**Finding the biaxial strain in its plane that gives InTe (single layer) a target electron affinity**

The task is to find the biaxial strain in its plane at which InTe (single layer) has an electron affinity of 4.209 eV, within 0.030 eV. Calculations with PBE in VASP 6.6.1 provide the answer. Only the settings -2, -1, 0, +1 and +2 % are available for runs.

The first run, at 0 %, gives 4.090 eV. Too low, and with only one point you cannot tell the direction. The next run, at -1 %, gives 3.951 eV.

A straight line through the last two runs reaches the target at about +0.9 %. The nearest available setting is +1 %, which gives 4.226 eV. With this result the search is complete.